# Which of the crystals of space group P3m1 has the wanted density?

We search 12 crystals of space group P3m1 for a density of 8.8 g/cm³, within 0.2 g/cm³, using PET-MAD-S 1.6 calculations in UPET, one candidate after another.

Below, the known mean atomic mass of each candidate is listed:

\begin{tabular}{lr}
\hline
candidate & mean atomic mass (u) \\
\hline
Cu3SeS2 & 55.6 \\
TiSiC2 & 25.0 \\
In4SbAs2P & 95.2 \\
AlWC2 & 58.7 \\
AlGaIn4P6 & 61.8 \\
SiGe3Pb2 & 110.1 \\
Mg3Zn3SeS5 & 42.4 \\
CdZnS2 & 60.5 \\
ZnPbSe2 & 107.6 \\
In2AsP & 83.9 \\
ScAl2N3 & 23.5 \\
LuCuHgAs2 & 117.8 \\
\hline
\end{tabular}

For crystals of space group P3m1, the mean atomic mass and the density mostly rise together in earlier results, with a higher mean atomic mass going with a higher density. The choice below follows this. As a first candidate, In2AsP gives 5.2 g/cm³. The result is too low, so the search moves to a higher mean atomic mass. For LuCuHgAs2, with 117.8 u, the value is 8.9 g/cm³. Since the result lies within the tolerance, the search is over and this crystal is the one sought.